The mean nearest-neighbour distance of In2Ni3Pd (P-6m2) is to be brought to 2.5318 Å (tolerance 0.0010 Å) by varying the biaxial strain in the (0001) plane. Each run uses PBEsol in GPAW. Only the following settings are open for runs: -1.5, -1, -0.5 and 0 %.

First run at -0.5 %: 2.5248 Å.
Current value: too low. Since stretching a crystal usually moves its atoms apart, the next setting is 0 %. Result: 2.5313 Å.
That meets the target 2.5318 Å within tolerance. Search stopped after two runs.